Using PBEsol+D3(BJ) in SIESTA, we look for the strain along [001] under uniaxial stress that brings the volume per atom of Si2N2O (Cmc2_1) to 11.655 Å³, with a tolerance of 0.020 Å³. The available settings are limited to -1, 0, +1 and +2 %.

The first calculation is done at 0 %. It comes out at 11.554 Å³. Our current value is too low, and stretching a crystal usually gives it more volume. The search therefore moves to +2 %, which gives 11.756 Å³.

A linear estimate from the last two runs points to about +1.0 %. The nearest setting we can use is +1 %, and it gives 11.655 Å³. This lies within the tolerance around the target of 11.655 Å³, and the search stops after three runs.

For reference, here are all of these runs again, in the order they were carried out.

```
strain (%)  volume per atom (Å³)
0                         11.554
2                         11.756
1                         11.655
```